Which of 11 crystals that contain gallium had a band gap of 1.49 eV, within 0.10 eV? The band gap was calculated for one candidate at a time with PBE in VASP.

For each candidate, the mean atomic mass was known beforehand:

```
candidate     structure  mean atomic mass (u)
CsGaSe3          P2_1/c                    88
Sc5Ga2InN8           P1                    37
Zn3Ga2O6            R3m                    39
Al2GaInSb4        P-42m                    91
Al3Ga3In2N8          Cm                    39
Al5Ga2BN8          P3m1                    25
Al3GaInAs3P2         Cm                    55
Hf6GaSn           P-6m2                   157
Al3GaO6             R32                    25
Ga7InAs3P5           Cm                    61
HfGaAu            P-6m2                   148
```

For crystals that contain gallium, earlier results suggested that a higher mean atomic mass usually meant a smaller band gap, so the search followed that lead.

The calculation for Ga7InAs3P5, the first candidate, gave 0.77 eV.

That was too low, so the next candidate had a lower mean atomic mass: Sc5Ga2InN8, with 37 u. It gave 1.43 eV.

This was the crystal in question, since its value lay within the tolerance of the target.